Crystals that contain cadmium screened by minimum direct gap

With SCAN in GPAW, 12 crystals that contain cadmium are calculated one at a time until a minimum direct gap within 0.070 eV of 1.779 eV is found. No relaxation was performed at this stage. The structures had already been relaxed with r2SCAN.

For each candidate the mean atomic mass is known in advance. The table gives these values.

```
candidate   structure  mean atomic mass (u)
CaMg2CdSe4         Cm                  64.6
Zn3CdO4         P-4m2                  46.6
CaMg2CdS4          Cm                  41.2
Cd2HgSe3         P3m1                 110.4
CdPbSeS          P3m1                 107.7
BaCdAsF        P4/nmm                  85.9
Zn3CdS4         P-4m2                  54.6
CdZnS2          P-4m2                  60.5
Zn3CdSe4        P-4m2                  78.1
ZnCd3SeS3          Pm                  72.2
Cd3HgS4          P3m1                  83.3
ZnCd2S3         I-4m2                  64.4
```

The choice is guided by earlier results for crystals that contain cadmium: in most of them, a higher mean atomic mass is accompanied by a smaller minimum direct gap.

The search starts with Cd3HgS4, which gives 0.861 eV. Since the value lies below the target, CdZnS2 is chosen for its lower mean atomic mass of 60.5 u. Its result is 1.825 eV. The result matches the target of 1.779 eV, so this crystal is the one looked for, found after two runs.